Finding the share of S replaced by Se that gives Li2S (antifluorite) a target lattice parameter a

Runs with r2SCAN in GPAW are to find the share of S replaced by Se at which the lattice parameter a of Li2S (antifluorite) is 5.9795 Å, within 0.0100 Å. Choice of setting is restricted to 0, 25, 50, 75 and 100 %.

At 0 % the result is 5.7158 Å. Since the first run already sat at an end of the range and came out too low, the search can only move the other way. 25 % gives 5.7896 Å. A straight line through the last two results points to about 89 %. 100 % is the nearest setting and gives 6.0072 Å. The results at 25 % and 100 % straddle the target. 75 % lies between and gives 5.9351 Å. No match. The target of 5.9795 Å sits between the results for the adjacent settings 75 % and 100 %, both outside tolerance. 100 % is closest with 6.0072 Å. A straight line between the two results meets the target at roughly 90 %.